For Al2GaBN4 (Pm), I want the pressure that puts the lattice parameter b at 2.9873 Å, within 0.0030 Å. The runs use r2SCAN in the unnamed code. The available settings are 0, 3, 6 and 12 GPa, and I have no runs between them.

At 12 GPa, the first result is 2.9443 Å. The last result was too low. Since pressure usually shortens the lattice parameters, the target lies toward 6 GPa, and that run gave 2.9709 Å. The last two runs, joined by a straight line, point to about 2.3 GPa. I take 3 GPa as the nearest setting and obtain 2.9853 Å. This falls within the tolerance, so I ended the search.